The task is to locate the biaxial strain in the (001) plane for which the maximum zone-centre phonon frequency without LO shift of ZnCdTeSe (Pmm2) equals 191.03 cm⁻¹, with a tolerance of 0.10 cm⁻¹. All runs use LDA in VASP. Because the runs were restricted to -2, -1, 0, +1 and +2 %, intermediate settings are not considered here.

The first run, at −2 %, gives 198.83 cm⁻¹. Because the opening run at the extreme end of the range already produced a value above the target, the search could move in one direction only. At −1 % the result was 194.30 cm⁻¹. Drawing a straight line through the two most recent results puts the target near −0.3 %. The closest setting that can be used, 0 %, yields 191.91 cm⁻¹. Since the last step did not go far enough, the setting is moved further in the same direction, to +1 %, where the result is 191.07 cm⁻¹. In total four runs were needed, as this result falls within the tolerance.